Using PBE in GPAW 26.7.0, we calculate the ionisation energy of 10 films with (110) faces one by one until one comes within 0.1 eV of 5.6 eV. The structures used here come from an earlier relaxation with PBEsol.

For each candidate, the band gap is already known from earlier calculations:

| candidate | crystal structure | film | band gap (eV) |
|---|---|---|---|
| Li2GeO3(110) | Cmc2_1 | 9.5 Å | 3.567 |
| AlP(110) | zinc blende | 9.7 Å | 1.004 |
| LiAgTe(110) | half-Heusler | 4.6 Å | 1.442 |
| Mg2ZnSnO4(110) | – | 8 Å, Sn at the surface | 1.907 |
| ZrNF(110) | half-Heusler | 3.6 Å | 3.525 |
| InAlN2(110) | I-42d | 10.0 Å | 1.066 |
| ZrTiO4(110) | Pmc2_1 | 3.6 Å | 3.636 |
| BAs(110) | zinc blende | 10.1 Å | 0.379 |
| In2Ge2O7(110) | C2/m | 10.5 Å | 1.649 |
| ZrHfO4(110) | I4_1/a | 7.1 Å | 3.548 |

The choice is guided by a trend seen in earlier results for films with (110) faces: the ones with a larger band gap mostly have a higher ionisation energy.

We start with ZrHfO4(110), which gives 5.8 eV. To bring the value down, we choose a crystal with a smaller band gap, namely ZrNF(110) (3.525 eV). The result is 5.6 eV. ZrNF(110) meets the target with 5.6 eV, close enough to 5.6 eV. That took two runs.